The search covers 15 crystals that contain tungsten, looking for a formation energy of -0.3151 eV/atom with a tolerance of 0.0400 eV/atom. Each candidate is calculated separately with PBE+D3(BJ) in GPAW 26.7.0.

For each candidate, the mean nearest-neighbour distance is known from earlier calculations and appears in the following table.

| candidate | mean nearest-neighbour distance (Å) |
|---|---|
| Ta2WMoO11 (R3m) | 1.815 |
| Nb2W2Se7S (P3m1) | 2.541 |
| NbWSe2S2 (Pmm2) | 2.483 |
| VWS4 (C2/m) | 2.359 |
| W3MoTe6S2 (Pm) | 2.583 |
| ZrW2S6 (P3m1) | 2.456 |
| WMoBr2N2 (P-6m2) | 2.355 |
| NbWSn2S8 (Pmm2) | 2.472 |
| ReWTe4 (Pm) | 2.698 |
| NbW3SeS7 (Pm) | 2.422 |
| W3Se2S4 (Cm) | 2.434 |
| WSnSe3S (P3m1) | 2.601 |
| ZrWTeS3 (P3m1) | 2.543 |
| W4As3Te2Br3 (Pm) | 2.602 |
| TaNbW2S8 (P1) | 2.420 |

Among crystals that contain tungsten, a larger mean nearest-neighbour distance mostly goes with a higher formation energy, according to earlier results. The search uses this trend to pick the next candidate. For ZrW2S6, the first candidate, the result is -1.0664 eV/atom. This is too low, so a crystal with a larger mean nearest-neighbour distance is next: ReWTe4, with 2.698 Å. It gives -0.0396 eV/atom. Joining the last two points by a straight line gives about 2.633 Å as the mean nearest-neighbour distance for the target. Among those left, W4As3Te2Br3 at 2.602 Å is nearest, with a result of 0.0251 eV/atom. The step to W4As3Te2Br3 led away from the target, against the rule of thumb, so the mean nearest-neighbour distance cannot be the whole story. The search carries on. With the result above the target, the search moves to a smaller mean nearest-neighbour distance and takes NbWSe2S2 (2.483 Å), which gives -0.8803 eV/atom. The last two results, taken along a straight line, suggest a mean nearest-neighbour distance of roughly 2.557 Å. Among the candidates left, ZrWTeS3 with 2.543 Å is the closest match and gives -0.9315 eV/atom. ZrWTeS3 does not follow the rule of thumb, since its result lies further from the target. Factors besides the mean nearest-neighbour distance play a part, and the search continues. A value that is too low calls for a larger mean nearest-neighbour distance, so WSnSe3S, whose mean nearest-neighbour distance is 2.601 Å, is calculated next, giving -0.2888 eV/atom. This crystal meets the target of -0.3151 eV/atom, so the search ends after six runs.